**Selection by minimum direct gap from crystals of space group P6_3/mmc**

Among 8 crystals of space group P6_3/mmc, which one has a minimum direct gap of 1.66 eV to within 0.04 eV? I find out by calculating candidates one by one with PBE+D3(BJ), in the unnamed plane-wave code. Earlier calculations give the following values of shortest interatomic distance for the candidates.

<table>
<tr><th>candidate</th><th>shortest distance (Å)</th></tr>
<tr><td>BN</td><td>1.447</td></tr>
<tr><td>GaSe</td><td>2.444</td></tr>
<tr><td>MoS2</td><td>2.398</td></tr>
<tr><td>InSe</td><td>2.660</td></tr>
<tr><td>GaS</td><td>2.341</td></tr>
<tr><td>MoTe2</td><td>2.716</td></tr>
<tr><td>WSe2</td><td>2.534</td></tr>
<tr><td>WS2</td><td>2.407</td></tr>
</table>

Earlier results for crystals of space group P6_3/mmc show that those with a larger shortest interatomic distance mostly have a smaller minimum direct gap, and I use this to guide the choice. Beginning with MoTe2, I get 1.03 eV. The value falls short of the target. Next comes WSe2, with a smaller shortest interatomic distance of 2.534 Å, and it gives 1.57 eV. On a straight line through the last two results the target lies at a shortest interatomic distance of about 2.504 Å, so I go to GaSe, which comes nearest among the rest at 2.444 Å. It yields 0.87 eV. With GaSe the value moved the wrong way, which shows that shortest interatomic distance is not the only factor. I carry on. Since the result lies below the target, I choose a candidate with a smaller shortest interatomic distance. It is GaS (2.341 Å), and the result is 1.65 eV. This crystal meets the target of 1.66 eV, so the search ends here.